Goal: find the strain along a shortest lattice vector under uniaxial stress at which the electron affinity of V2O5 (single layer) reaches 6.674 eV, within 0.005 eV. Calculated with PBE in Quantum ESPRESSO. Settings are limited to -1.2, 0, +1.2 and +2.4 %. Other values cannot be run.

First run at 0 %: 6.716 eV.

Too high. One run does not show which way to go. Second run at +2.4 %: 6.769 eV.

From a straight line through the last two results: about −1.9 %. Nearest setting, −1.2 %, gives 6.676 eV.

Close enough to 6.674 eV. Search done after three runs.